Candidates from crystals that contain calcium for a required minimum direct gap

The task is to pick out, from 16 crystals that contain calcium, a crystal whose minimum direct gap is 3.15 eV within 0.20 eV. Candidates are run one after another with PBEsol in Quantum ESPRESSO.

Table of formation energies for the candidates, taken from earlier calculations:

```
candidate	structure	formation energy (eV/atom)
CaClF	P4/nmm	-3.2459
Ca8Sb4H2O	I4/mmm	-1.2874
CaTiSnPbO6	F-43m	-2.2738
CaZrHfPbO6	I-4	-2.9898
CaSO4	I4_1/a	-2.2701
BaCa2F6	P-3m1	-3.8902
BaCaI2F2	R3m	-2.8068
CaPbS2	R-3m	-1.3718
Ca6SbPN2	P4/mmm	-1.1493
CaGeN2	I-42d	-0.7960
Ca4Sb2O	I4/mmm	-1.6908
CaTi2GeO6	Fm-3m	-2.6477
CaF2	Pnma	-3.9258
Ca2MgSe3	Immm	-1.7596
Ca3HfTiO7	I4mm	-3.2095
CaLiSnHO4	P2_1	-1.9938
```

For crystals that contain calcium, a higher formation energy has mostly gone with a smaller minimum direct gap in earlier results. This guides the choice here.

For Ca2MgSe3, taken first, the calculated minimum direct gap is 2.46 eV. That is below the target. Moved to a lower formation energy with CaLiSnHO4, at -1.9938 eV/atom. Result: 2.73 eV. From a linear estimate the target should lie at a formation energy of about -2.3581 eV/atom. The nearest candidate still untried is CaTiSnPbO6, at -2.2738 eV/atom, which gives 3.19 eV. CaTiSnPbO6 meets the target with 3.19 eV, after three runs.